## Finding the share of Al replaced by In at which GaAlN2 (P3m1) reaches a target lattice parameter c

The question is at which share of Al replaced by In the lattice parameter c of GaAlN2 (P3m1) reaches 5.106 Å, within 0.020 Å. This can be answered with calculations using r2SCAN in the unnamed plane-wave code. Of all the settings one might want, only 0, 33.3, 66.7 and 100 % can actually be computed.

The first run, at 66.7 %, gives 5.330 Å.
The value is above the target. With only one point the direction is unknown, so I tried 33.3 % next, which gives 5.192 Å.
Drawing a straight line through the last two points puts the target near 12 %. I used 0 %, the closest available setting, and got 5.093 Å.
That counts as a match for the target, and the search is finished after three runs.